## Finding the pressure at which Sn3Te2Se (I4/mmm) reaches a target volume per atom

The task is set for Sn3Te2Se (I4/mmm). At which pressure does its volume per atom come to 29.2 Å³, within 0.1 Å³? Calculations with r2SCAN in VASP are used to answer this. No settings other than 0, 1, 2, 3 and 4 GPa can be used for the runs.

The starting point is 0 GPa. There, 30.7 Å³ is found. 2 GPa is chosen next. The reason is that the current value is too high and pressure lowers the volume per atom. The run at 2 GPa gives 29.5 Å³. The last change helped, but not enough. So the search goes further, to 4 GPa. There, 28.5 Å³ is found. From a linear estimate, the target is expected near 2.6 GPa. So 3 GPa is used, as the closest setting. The result is 29.0 Å³. No setting meets the tolerance. The target of 29.2 Å³ lies between the results of 2 GPa and 3 GPa, which are neighbours among the available settings. Neither result is close enough. The nearest is obtained with 3 GPa, at 29.0 Å³. A straight line between the two results reaches the target at about 2.6 GPa.